At which pressure does the lattice parameter c of AlGaBN3 (P3m1) reach 14.523 Å, within 0.003 Å? Calculations with PET-MAD-S 1.6 in UPET can answer this. Runs were possible at a fixed set of settings only. These were 0, 1.5, 3 and 4.5 GPa.

The search begins at 3 GPa, with a result of 14.502 Å.

The current value is too low. Here the physics helps, since pressure usually shortens the lattice parameters. The next setting is therefore 1.5 GPa. It gives 14.525 Å.

This is close enough to the target of 14.523 Å. The search stops after two runs.

Exactly 14.523 Å would lie near 1.63 GPa, if we interpolate between the runs.